# Finding the right volume per atom among crystals that contain potassium

The goal was to find, among 15 crystals that contain potassium, a crystal with a volume per atom of 35.284 Å³, give or take 1.000 Å³. Candidates were calculated one by one with PET-OMat-S in UPET 0.3.1. The mean atomic mass was already known for every candidate, as the table below lists.

| candidate | structure | mean atomic mass (u) |
|---|---|---|
| K6AsP | P-6m2 | 42.56 |
| RbKLiInCl6 | F-43m | 45.90 |
| KMgBi | P4/nmm | 90.79 |
| K5NaSe3 | P-62m | 50.60 |
| KPtS6I | P-31c | 61.49 |
| K2InAuCl6 | Fm-3m | 60.27 |
| KNiF3 | cubic perovskite | 30.96 |
| K2Mg3Ga3 | R3m | 45.03 |
| KBi2 | cubic Laves | 152.35 |
| KNaTe | P4/nmm | 63.23 |
| KMnCO3F | P-6m2 | 24.72 |
| KS | P6_3/mmc | 35.58 |
| KTi2FeO6 | P4/mmm | 28.67 |
| KP2 | cubic Laves | 33.68 |
| KNaCl2 | P-3m1 | 33.25 |

Earlier results for crystals that contain potassium showed that those with a higher mean atomic mass mostly had a larger volume per atom, and this guided the choice.

The first candidate was RbKLiInCl6, with a volume per atom of 27.119 Å³. Since the value was below the target, KNaTe was tried next, with a higher mean atomic mass of 63.23 u. The result was 35.853 Å³. This settled it: KNaTe reached 35.853 Å³, meeting the target of 35.284 Å³ after two runs.